### Finding a target maximum zone-centre phonon frequency without LO shift among crystals that contain oxygen

We look for a crystal with a maximum zone-centre phonon frequency without LO shift of 201.51 cm⁻¹, within 20.00 cm⁻¹. There are 11 crystals that contain oxygen to choose from. Each candidate is calculated on its own, with SevenNet-0 in SevenNet 0.13.0.

For each candidate, the mean nearest-neighbour distance is known from earlier work. Here are the values.

```
candidate             mean nearest-neighbour distance (Å)
CeSeO (half-Heusler)                                 2.72
BaCaTi2O6 (I-42m)                                    2.12
SrAl2PbO6 (R32)                                      2.01
ZrGeO4 (P4/nbm)                                      1.88
LuScTa2O8 (P2)                                       1.98
VAlO4 (P-42_1m)                                      1.83
TaPO (P2_1/c)                                        2.17
KAsO2 (R-3m)                                         2.33
Sr2TiNbO6 (P4/mmm)                                   2.17
VPO4 (Cmcm)                                          1.62
Ca3LaTa3O12 (R3m)                                    2.05
```

For crystals that contain oxygen, earlier results show that a larger mean nearest-neighbour distance mostly goes with a lower maximum zone-centre phonon frequency without LO shift. We use this to pick the next candidate. First we calculate BaCaTi2O6. Its maximum zone-centre phonon frequency without LO shift is 758.40 cm⁻¹. The value is above the target. So the next crystal should have a larger mean nearest-neighbour distance. CeSeO has 2.72 Å, and it gives 211.37 cm⁻¹. This is the crystal we were looking for.